The aim is to find, among 9 crystals that contain oxygen, a crystal whose minimum direct gap equals 2.99 eV to within 0.09 eV. Candidates are evaluated successively by optB88-vdW calculations with SIESTA 5.4.2. The crystal structures were relaxed beforehand with HSE06.

For every candidate, the mean atomic mass is available beforehand and is summarized in the table.

| candidate | structure | mean atomic mass (u) |
|---|---|---|
| SiGeO4 | I-4 | 27.5 |
| GeCO4 | I-4 | 24.8 |
| BiO2 | C2/c | 80.3 |
| V2Zn2O7 | C2/m | 31.3 |
| GeSnO4 | I-4 | 42.6 |
| TiGeO4 | I-4 | 30.7 |
| Mg2GeO4 | I-42d | 26.5 |
| NbAlPb2O6 | Fm-3m | 63.0 |
| ZnSiO3 | R-3 | 28.3 |

The choice of the next candidate is informed by earlier results for crystals that contain oxygen, in which the minimum direct gap tends to be smaller where the mean atomic mass is higher.

We begin with V2Zn2O7, for which the minimum direct gap comes out as 2.75 eV. With the result too low, SiGeO4 is selected for its lower mean atomic mass (27.5 u). Its calculated value is 5.08 eV. From a straight line through the last two results, a mean atomic mass of about 30.9 u is expected to meet the target. The remaining candidate nearest to this is TiGeO4, at 30.7 u, giving 4.46 eV. Based on the results obtained so far and the rule guiding the search, the desired crystal would be expected to have a mean atomic mass between 30.7 u and 31.3 u. None of the remaining candidates falls within this interval, so the search concludes without a match after three runs. The closest result was that of V2Zn2O7, at 2.75 eV.